Here's a search through 14 films that contain aluminium for an electron affinity of 4.97 eV (tolerance 0.06 eV). Each electron affinity is an RPBE calculation in VASP, done one candidate at a time. For the geometries, I used structures that had already been relaxed with PBEsol, a different method. For each candidate, the band gap is already available from earlier calculations:

<table>
<tr><th>candidate</th><th>crystal structure</th><th>film</th><th>band gap (eV)</th></tr>
<tr><td>Al5As2P3(100)</td><td>Imm2</td><td>7.9 Å</td><td>1.35</td></tr>
<tr><td>TaAlO4(010)</td><td>C2/c</td><td>15.0 Å</td><td>3.13</td></tr>
<tr><td>AlSb(110)</td><td>zinc blende</td><td>8.7 Å</td><td>0.72</td></tr>
<tr><td>Al2InAsP2(11-20)</td><td>P3m1</td><td>4.0 Å</td><td>2.03</td></tr>
<tr><td>AlN(10-10)</td><td>wurtzite</td><td>13.5 Å</td><td>2.73</td></tr>
<tr><td>ScAlO3(11-20)</td><td>R3c</td><td>7.6 Å</td><td>3.82</td></tr>
<tr><td>AlGaBi2(11-20)</td><td>P3m1</td><td>4.5 Å</td><td>1.16</td></tr>
<tr><td>AlCuO2(11-20)</td><td>P6_3/mmc</td><td>7.1 Å</td><td>1.58</td></tr>
<tr><td>InAlN2(010)</td><td>Pmc2_1</td><td>17.3 Å</td><td>1.07</td></tr>
<tr><td>AlIn2P2N(11-20)</td><td>P3m1</td><td>3.8 Å</td><td>1.89</td></tr>
<tr><td>Al2AsP(11-20)</td><td>R3m</td><td>15.8 Å</td><td>1.10</td></tr>
<tr><td>AlAs(110)</td><td>zinc blende</td><td>6.0 Å</td><td>0.29</td></tr>
<tr><td>Al4SiO8(001)</td><td>C2/m</td><td>7.4 Å</td><td>2.53</td></tr>
<tr><td>AlBSbAs(11-20)</td><td>R3m</td><td>3.8 Å</td><td>1.29</td></tr>
</table>

The earlier results for films that contain aluminium point to a trend: a larger band gap mostly goes along with a smaller electron affinity. That's what guides the choice here.

I started with AlCuO2(11-20), which gives 2.83 eV. Too low. Moving to a smaller band gap, the next candidate is AlAs(110) (0.29 eV), which gives 4.98 eV. This one meets the target of 4.97 eV, so the search ends here after two runs.